Using LDA in FLEUR MaX-R8.1, I searched for the strain along [0001] under uniaxial stress at which Ga3AlAs4 (P3m1) has a band gap of 0.424 eV, within 0.003 eV. The structures used here were relaxed beforehand with PBEsol. I can only run the calculation at the following settings: -1.5, -0.75, 0, +0.75 and +1.5 %.

At 0 %, the first run gives 0.388 eV.

Too low, but from one run alone I could not tell which way to move. A second run at −1.5 % gives 0.424 eV. I accepted this value, since it lies within the tolerance, and made no further runs.